### Si2GeO6 (C2): setting the density by changing the biaxial strain in the (001) plane

For Si2GeO6 (C2), the biaxial strain in the (001) plane is changed until the density is 3.059 g/cm³, within 0.007 g/cm³. All runs are done with rigid-ion Morse in LAMMPS. Only the values -2.4, -1.6, -0.8 and 0 % can be sampled in the calculations.

The starting point is −2.4 %. It gives 3.154 g/cm³.

The last value was too high. It is known that stretching a crystal usually lowers its density. This points to −1.6 % as the next setting. The run gave 3.109 g/cm³.

A linear estimate from the last two runs puts the target near −0.71 %. The closest setting is −0.8 %. It gives 3.063 g/cm³.

With 3.063 g/cm³ at −0.8 %, the target of 3.059 g/cm³ is met. In total, three runs were made.

All runs described above are listed below in the order they were made.

```
strain (%)  density (g/cm³)
−2.4                  3.154
−1.6                  3.109
−0.8                  3.063
```